### Selecting from crystals of four elements by formation energy

Using SevenNet-0 in SevenNet 0.13.0, candidates from 16 crystals of four elements are calculated one after another to find a formation energy of -2.640 eV/atom, within 0.100 eV/atom. Each candidate's mean atomic mass, known beforehand, appears in the table below.

| candidate | mean atomic mass (u) |
|---|---|
| MgZnCd2S4 (R3m) | 55 |
| ZrTiGe2O6 (R3m) | 38 |
| Sr2ZrTaO6 (P4/mmm) | 54 |
| KYTi2O6 (Amm2) | 32 |
| K2Au2I3Cl3 (Fmm2) | 96 |
| InB3Sb2P2 (R3m) | 57 |
| BaRu2SnO6 (Imm2) | 55 |
| NaLiAl2O4 (C2/m) | 18 |
| La2FeMoSn2 (P-4m2) | 111 |
| YAl3In2N6 (Cm) | 40 |
| Zn3CdSeS3 (R3m) | 60 |
| In4Sb2AsP (R3m) | 101 |
| Zr2TiPb3O9 (Cm) | 66 |
| YScInN3 (Imm2) | 48 |
| ZrTi2SnO8 (Imm2) | 36 |
| ScGa2InN4 (P2/m) | 44 |

In earlier results for crystals of four elements, the formation energy is mostly higher where the mean atomic mass is higher. This is used to choose the next candidate.

The search opens with ScGa2InN4, which gives -0.420 eV/atom.

The value lies above the target, so the search turns to a lower mean atomic mass and takes NaLiAl2O4, at 18 u. This gives -2.647 eV/atom.

Here the search stops, since this crystal meets the target within the tolerance.